Finding the strain along [100] under uniaxial stress that gives TaTlS3 (Pnma) the band gap we want

I searched for the strain along [100] under uniaxial stress at which the band gap of TaTlS3 (Pnma) is 0.737 eV, give or take 0.005 eV, using r2SCAN in GPAW 26.7.0. Only 0, +0.75, +1.5 and +2.25 % are available as settings for these runs.

Starting at +1.5 %, the calculation gave 0.796 eV.

Since the value was too high and a single run gives no direction, I tried +0.75 % next and got 0.764 eV.

Drawing a straight line through the last two results puts the target near +0.12 %, so I went to the closest setting, 0 %, and got 0.734 eV.

With that, the target of 0.737 eV is met within the tolerance, and the search is done.